The following runs, performed with PET-OMat-S in UPET, seek the share of Te replaced by Se that brings the lattice parameter a of GaTe (single layer) to 3.87 Å, with a tolerance of 0.02 Å. Calculations are available only at the following settings: 0, 33.3, 50, 83.3 and 100 %.

A first calculation at 50 % returns 3.98 Å.

The value is too high, and one run alone does not indicate how the setting should change. A second calculation at 100 % yields 3.81 Å.

A straight line through the last two runs reaches the target at about 82 %. The nearest available setting is 83.3 %, which gives 3.87 Å.

This lies within the tolerance around the target of 3.87 Å, and the search ends after three runs.